For HfWN2 (P-6), I want to know at which share of Hf replaced by Zr the elastic constant C11 equals 439.5 GPa to within 0.8 GPa. I run UPET with PET-OMat-S at a series of settings to find out. For this question I am limited to the settings 0, 33.3, 66.7 and 100 %, and I cannot place runs between them.

My first calculation was at 0 %. The result is 455.4 GPa. Since the first value, taken at one end of the available settings, was too high, the remaining candidates all lie on a single side. Next comes 33.3 %, and it gives 447.1 GPa. Fitting a line to the last two runs puts the target at about 64 %, so I went to 66.7 % as the nearest setting. It gives 446.6 GPa. The change was in the right direction but too small. At 100 %, further along, the result is 439.7 GPa. With 439.7 GPa at 100 %, the target of 439.5 GPa is met. In all I made four runs.